## Selecting one of the crystals that contain ruthenium by its linear thermal expansion coefficient at 300 K

A linear thermal expansion coefficient at 300 K of 9.6 ×10⁻⁶/K, within 0.1 ×10⁻⁶/K, is sought among 9 crystals that contain ruthenium. Candidates are calculated one after another with PET-OMAD-S in UPET.

Earlier calculations provide the bulk modulus of all candidates. They are collected in the table below.

| candidate | structure | bulk modulus (GPa) |
|---|---|---|
| TiTaRuW | F-43m | 226.65 |
| HfRuSi | Pnma | 186.70 |
| LaRu2P2 | I4/mmm | 109.61 |
| Ru3OsSi4 | Im-3m | 257.53 |
| AlRu | P2_13 | 193.47 |
| LuTiRu2 | Heusler | 167.59 |
| VRuSi | half-Heusler | 201.56 |
| Ga3NiRu2 | P-3m1 | 196.24 |
| YRu3B2 | P6/mmm | 225.87 |

Earlier results for crystals that contain ruthenium show that those with a higher bulk modulus mostly have a smaller linear thermal expansion coefficient at 300 K. This trend guided the choice of candidates. The first calculation, for YRu3B2, gives 7.9 ×10⁻⁶/K. The result is below the target. So the next candidate has a lower bulk modulus: AlRu, at 193.47 GPa. It gives 8.6 ×10⁻⁶/K. This falls short of the target. LuTiRu2 is chosen next, since its bulk modulus of 167.59 GPa is lower. The result is 9.2 ×10⁻⁶/K. This is too low. A crystal with a lower bulk modulus is next. This is LaRu2P2, with a bulk modulus of 109.61 GPa. It gives 13.1 ×10⁻⁶/K. Of the values computed in four runs, the one for LuTiRu2 (9.2 ×10⁻⁶/K) came closest. By those results and the search rule, the wanted crystal should have a bulk modulus between 109.61 GPa and 167.59 GPa. No untried candidate falls there, so the search ends without a result.